Our target is a band gap of 4.32 eV, within 0.20 eV, among 10 crystals of space group C2. The band gap is calculated one crystal at a time with r2SCAN in Quantum ESPRESSO. For the structures, we relied on a prior relaxation with PBEsol. Each candidate's mean atomic mass is known in advance, and the table lists it.

| candidate | mean atomic mass (u) |
|---|---|
| YScSi2O7 | 27 |
| NaCuH2O2 | 20 |
| Si2CO6 | 18 |
| CsRbLa2Si8 | 60 |
| Li4C2SO5 | 14 |
| KCuH2O2 | 23 |
| TiSi2O6 | 22 |
| CsCdI2Br | 116 |
| Sc4N3F3 | 28 |
| Y4N3F3 | 45 |

We can use a trend from earlier results. For crystals of space group C2, the band gap is mostly smaller where the mean atomic mass is higher.

Starting with CsCdI2Br, we get 1.87 eV.

Too low, so we move to a lower mean atomic mass and try CsRbLa2Si8 (60 u), which gives 0.00 eV.

The result for CsRbLa2Si8 moved away from the target, against the rule of thumb, so the mean atomic mass is not all that counts. We carry on with the search. Since the result is below the target, we pick Li4C2SO5, with a lower mean atomic mass of 14 u. Result: 4.19 eV.

Close enough to 4.32 eV. This crystal is the one we were after.